# Screening crystals of three elements by reflectance at 589 nm

The aim is to find, among 15 crystals of three elements, one whose reflectance at 589 nm is 8.7 % within 2.0 %. Candidates are done one at a time, with r2SCAN in VASP 6.6.1. Earlier calculations give the band gap for each candidate. They are listed below.

```
candidate         structure  band gap (eV)
ZnWSe4                 Pnc2          0.000
HfPbO3     cubic perovskite          2.929
Si3Sn3P8                 Pm          0.000
TiNiO3                  R-3          2.143
Sc2Ge2O7               C2/m          5.057
BeGeP2                I-42d          1.153
Mg3Cd5Si4             P-43m          0.000
ScGa3N4               P-43m          2.759
LiVO3                   R-3          2.896
CdSnP2                P-4m2          0.314
Ca2GeO4              I4/mmm          3.922
Ba2CuO3                Immm          0.000
TiPbS3     cubic perovskite          0.000
Nb2MoO8                Cmm2          1.622
Ag4TeSe5               I4/m          0.000
```

In crystals of three elements, band gap and reflectance at 589 nm mostly move in opposite directions, according to earlier results. So a larger band gap points to a lower reflectance at 589 nm. This guides the choice.

1. HfPbO3 goes first and gives 19.2 %.
2. That is too high. The next candidate has a larger band gap. It is Ca2GeO4, at 3.922 eV, and it gives 10.3 %.

Its value meets the target of 8.7 %. This is the crystal that was looked for.